We look among 12 crystals that contain gallium for one with an elastic constant C44 of 41 GPa, within 3 GPa. The candidates are calculated one after the other with PET-OMAD-S, using UPET. The table below lists the volume per atom of each candidate, taken from earlier calculations.

```
candidate       structure  volume per atom (Å³)
AlGa2In2P5            R3m                 22.26
GaIn3As2N2          P-4m2                 19.96
Ga2In2AsN3            R3m                 15.99
GaIn3P4             P-43m                 24.02
GaIr2As             P-6m2                 16.09
Ga2Pd        antifluorite                 17.12
ScGaO3                R3c                 10.59
GaMo6Sb              Pm-3                 15.50
Ga4GeSn3            I-42m                 21.52
Ga3In4As2P5           R3m                 23.90
Al4GaAs2P3            R3m                 21.36
Ga5InSbAs5           P3m1                 24.58
```

For crystals that contain gallium, previous results indicate that the elastic constant C44 is mostly lower where the volume per atom is larger. The search makes use of this when choosing the next crystal.

For the first candidate, Ga5InSbAs5, the elastic constant C44 comes out at 27 GPa. As the result lies below the target, the next choice is AlGa2In2P5, with a smaller volume per atom of 22.26 Å³. It gives 32 GPa. The last two results, taken on a straight line, point to a volume per atom of about 18.08 Å³. We therefore take Ga2Pd, whose volume per atom of 17.12 Å³ is nearest, and obtain 27 GPa. The result for Ga2Pd moved away from the target, against the rule of thumb, so volume per atom is not all that counts. The search goes on. Since the value falls short of the target, the next candidate should have a smaller volume per atom. This is Ga2In2AsN3, at 15.99 Å³, which yields 38 GPa. This is the crystal that was sought, so the search stops after four runs.